Search over biaxial strain in the (001) plane for a target maximum zone-centre phonon frequency without LO shift in SiGe (zinc blende)

This search looks for the biaxial strain in the (001) plane at which SiGe (zinc blende) has a maximum zone-centre phonon frequency without LO shift of 413 cm⁻¹, within 1 cm⁻¹. Each run uses PBE in VASP. Runs are available only at -2.4, -1.6, -0.8 and 0 %.

The first setting is 0 %. It gives 399 cm⁻¹.

The starting setting was the most extreme one available. Its value fell short of the target. Settings on the far side do not exist, so the search moved the other way. With -0.8 %, the value is 404 cm⁻¹.

From a straight line through the last two runs, the target lies at about -2.24 %. At -2.4 %, the nearest setting, the result is 413 cm⁻¹.

This is within the tolerance of the target, so the search stops.